### Reaching a target band gap in GaS (single layer) by varying the biaxial strain in its plane

Goal: a band gap of 2.341 eV for GaS (single layer), within 0.050 eV, by choosing the biaxial strain in its plane. Method: PBE, run in GPAW 26.7.0. Only the settings 0, +1.2, +2.4 and +4.8 % are open to us.

The first run, at +2.4 %, gives 1.799 eV. Too low so far. We cannot yet tell which way to move. The second run, at 0 %, yields 2.346 eV. This falls within the tolerance. No further runs are needed.